The question addressed by these HSE06@PBE calculations in GPAW 26.7.0 is at which thickness of a film with (10-10) faces the electron affinity of CdTe (wurtzite) equals 3.72 eV, within a tolerance of 0.03 eV. The geometries of the crystals come from an earlier relaxation with PBEsol. Only the settings 4, 7.9, 11.9 and 15.9 Å were available for the runs.

We start at 4 Å, where the calculation yields 3.25 eV. The opening run sat at one end of the available settings, and the value it produced was too low. The remaining candidates all lie on one side, so 11.9 Å comes next. Its result is 3.70 eV. The result lies within the tolerance, and the search is complete after two runs.